Our aim is to tune the biaxial strain in the (001) plane until the band gap of SrTiO3 (I4/mcm) equals 2.43 eV within 0.01 eV, with every step computed using AM05+U in VASP. The settings available for the runs are limited to -3, -2, -1 and 0 %.

We begin at 0 %, where the calculation yields 2.28 eV. With the first setting at the end of the range giving a value that is too low, there is only one direction left in which to look. The search therefore continues with -2 %, which yields 2.43 eV. With this result inside the tolerance, the search stops, having taken two runs in total.